At which biaxial strain in the (100) plane does the volume per atom of Cu3AuSn4 (C2/m) reach 19.221 Å³, within 0.030 Å³? We answer this with PET-MAD-S 1.6 calculations in UPET. Only the settings -2.4, -1.6, -0.8 and 0 % are available for runs.

A first run at 0 % returns 19.758 Å³. It is known that stretching a crystal usually gives it more volume. The value so far is too high, so the next run uses -0.8 %, with a result of 19.557 Å³. A straight line through the last two points hits the target at about -2.14 %. At -2.4 %, the closest available, we obtain 19.204 Å³. The value is close enough to the target, so the search ends after three runs.